The aim was to find which of 12 crystals of three elements had a minimum direct gap of 2.47 eV, within 0.08 eV. The minimum direct gap was calculated for one candidate at a time with PBE in GPAW. Relaxed structures were taken from prior PBEsol calculations. The mean atomic mass was available for all candidates before the search and is shown in the following table.

| candidate | structure | mean atomic mass (u) |
|---|---|---|
| Li3AgSe2 | Cmme | 47.77 |
| CdPb4S5 | P-6m2 | 110.15 |
| ZnSiN2 | Pna2_1 | 30.37 |
| Ga2HgSe4 | I-4 | 93.70 |
| LiScS2 | R-3m | 29.00 |
| Bi3Se4Br | C2/m | 127.84 |
| ScTaO4 | P-4m2 | 48.32 |
| AgAu7O4 | P2/m | 129.22 |
| CaBe2P2 | P-3m1 | 24.01 |
| Zn3Se2S | I-4m2 | 64.36 |
| Al4AsP3 | P-43m | 34.47 |
| Ga3InP4 | I-42m | 55.99 |

Candidates were chosen using a trend seen in earlier results for crystals of three elements, where a higher mean atomic mass mostly came with a smaller minimum direct gap.

The search began with AgAu7O4, whose minimum direct gap came out as 0.76 eV. The result was below the target, and the next candidate was chosen with a lower mean atomic mass. This was Ga3InP4 (55.99 u), which gave 1.46 eV. Being too low, this pointed to a crystal with a lower mean atomic mass. The choice was LiScS2, with 29.00 u, and it gave 2.43 eV. This crystal met the target of 2.47 eV and was therefore the one sought.